Task: find the thickness of a film with (11-20) faces at which GaSb (wurtzite) has an ionisation energy of 5.0 eV (tolerance 0.1 eV). Calculations are run with PBEsol in GPAW 26.7.0. The available settings are limited to 6.5, 8.6, 10.8 and 12.9 Å.

At 8.6 Å, 4.8 eV is obtained.
Result too low. A second setting, 6.5 Å, is tested to fix the direction. It gives 5.0 eV.
This falls within the tolerance, so no further settings were tried.